The minimum direct gap of SiO2 (P3_221) as a function of biaxial strain in the (0001) plane

We want to find the biaxial strain in the (0001) plane at which the minimum direct gap of SiO2 (P3_221) comes to 6.015 eV, to within 0.005 eV, and use PBE calculations in SIESTA 5.4.2 for this purpose. We cannot choose the setting freely, because runs are possible only at -4.5, -3, -1.5 and 0 %.

The search begins at 0 %, where the value is 5.922 eV. Since the first run, made at the end of the range, gave a value that was too low, every setting that could raise it lies on the same side. We take −1.5 % next and find 5.958 eV.

From a straight line through the two latest points, the target should lie near −3.9 %. The closest setting available, −4.5 %, yields 6.013 eV. Since this lies within the tolerance, no further runs are needed. In total the search took three runs.